# Effect of share of Sb replaced by Bi on the density of ScSb (rock salt)

At which share of Sb replaced by Bi does the density of ScSb (rock salt) equal 6.310 g/cm³, within 0.100 g/cm³? The question is answered by PET-OMAD-S calculations in UPET. Runs are restricted to the settings 0, 25, 50, 75 and 100 %.

A first calculation at 50 % gives a value of 6.915 g/cm³. The result exceeds the target, but one run does not indicate the direction of change. A second run at 0 % gives 5.668 g/cm³. A linear estimate from the last two runs places the target near 26 %. The closest available setting is 25 %, which gives 6.300 g/cm³. The result 6.300 g/cm³ at 25 % meets the target, and the search ends after three runs.